The search looks among 13 crystals that contain nitrogen for one with a band gap of 2.733 eV, within 0.100 eV. Candidates are calculated one by one with PBE0@PBE in GPAW. Geometries were taken from a prior relaxation with PBE.

The candidates and their known mean atomic masses are:

```
candidate    structure  mean atomic mass (u)
Y4AlInN6          Pmmn                  48.5
Si3Ge3N8            R3                  29.6
Mg2SiSnN4           C2                  31.4
Na3WN3              Cc                  42.1
Al2GaB3P3N3       P31m                  24.3
GaInN2           I-42d                  53.1
GePN3             Amm2                  29.1
SiGeSn2N4         Pma2                  49.3
Al2BN3          Cmc2_1                  17.8
Si3GeSn2N8          Pm                  36.2
GaAlN2             R3m                  31.2
Al2Ga2P3N           Cm                  37.5
GaIn2N3          P-3m1                  56.9
```

The choice among crystals that contain nitrogen is guided by earlier results. Within crystals that contain nitrogen, a higher mean atomic mass mostly comes with a smaller band gap.

1. SiGeSn2N4 comes first and gives a band gap of 1.950 eV.
2. With the value too low, the next candidate is Na3WN3, with a lower mean atomic mass (42.1 u). It yields 3.507 eV.
3. A linear estimate from the last two results gives a mean atomic mass of about 45.7 u. Of the remaining candidates, Y4AlInN6 (48.5 u) is closest. It yields 2.752 eV.

This is the crystal sought. The search took three runs.